For 11 crystals that contain antimony, the density is computed candidate by candidate with PBE+D3 in CP2K 2026.2 until one reaches 4.90 g/cm³ within 0.07 g/cm³.

Known values of mean atomic mass for all candidates are as follows.

| candidate | mean atomic mass (u) |
|---|---|
| AlInSbAs (R3m) | 84.62 |
| SbSeBr (Pnma) | 93.55 |
| AlIn3SbAs3 (P3m1) | 89.75 |
| BiSbS3 (R3m) | 85.38 |
| GaAlSb2 (P-4m2) | 85.06 |
| Lu2BiSb (R-3m) | 170.17 |
| Sb2TeS2 (I4/mmm) | 87.05 |
| InBiSb6Te12 (Pm) | 129.28 |
| Al2GaSb3 (P3m1) | 81.49 |
| Ga6InSb5P2 (R3m) | 85.99 |
| Ga2SbP (P-4m2) | 73.05 |

Among crystals that contain antimony, previous calculations indicate that those with a higher mean atomic mass mostly have a higher density, which is used to select the next candidate.

Starting with BiSbS3, the density is 5.62 g/cm³.

Since the result is too high, the next candidate has a lower mean atomic mass. Ga2SbP, with 73.05 u, gives 4.87 g/cm³.

This crystal is therefore identified as the one sought, and no further candidates are examined.